Searching crystals that contain aluminium for a wanted band gap

Here the candidates are 10 crystals that contain aluminium, and the target is a band gap of 3.53 eV within 0.10 eV. We compute it with r2SCAN+D3(BJ) in VASP for one crystal at a time. We did not relax the structures again, since they had already been relaxed with PBEsol. For each candidate we already have the mean atomic mass, which is shown here.

```
candidate     structure  mean atomic mass (u)
AlBSbN           Pmc2_1                  43.4
Al3In2As4P         Imm2                  64.1
AlGa4As5            I-4                  68.0
GaAlN2           Pmc2_1                  31.2
Al4In6SbAs8P         P1                  77.4
Al2GaInO6            Cm                  33.5
NdAlAu         P6_3/mmc                 122.7
Al2SbAs           F-43m                  62.7
AlIn7Sb5P3         P3m1                  95.8
Al2GaAsP2            Cm                  43.4
```

Among crystals that contain aluminium, a higher mean atomic mass has so far mostly gone with a smaller band gap. This guides the choice of the next candidate.

We start with Al2GaInO6 and obtain 3.41 eV. As the value falls short of the target, the next candidate is chosen with a lower mean atomic mass. This is GaAlN2 (31.2 u), which yields 3.56 eV. The search ends here, since this is the crystal we wanted.